Search among crystals of four elements for a chosen effective electron mass

The question here is which of 10 crystals of four elements has an effective electron mass of 0.22 mₑ, within 0.01 mₑ. The effective electron mass was calculated with PBEsol in GPAW 26.7.0, for one candidate at a time. From earlier calculations, the band gap of each candidate is known. We list these values here.

\begin{tabular}{lr}
\hline
candidate & band gap (eV) \\
\hline
Si2GeSnO8 (Cmm2) & 2.4 \\
BaSrHf2O6 (P4/mmm) & 3.6 \\
Hf2GeSnO8 (Immm) & 1.9 \\
Ga2Cu2SeS3 (C2) & 0.6 \\
CdCu2SiSe4 (I-4) & 0.4 \\
LuYP2O8 (I-4m2) & 6.0 \\
NaMgHCl2 (P2/m) & 4.1 \\
Mg4TeSe2S (Pmm2) & 1.7 \\
Ca2HfSnO6 (P4/mmm) & 2.9 \\
Cs2Tl2Br3Cl3 (Fmm2) & 0.4 \\
\hline
\end{tabular}

For crystals of four elements, earlier results indicate that the effective electron mass is mostly larger where the band gap is larger. The choice of candidates follows this trend.

The first candidate is Ca2HfSnO6, whose effective electron mass comes out as 0.32 mₑ. Too high a value calls for a smaller band gap. The next candidate is Mg4TeSe2S, at 1.7 eV, and it gives 0.21 mₑ. The search is complete: this is the crystal being looked for.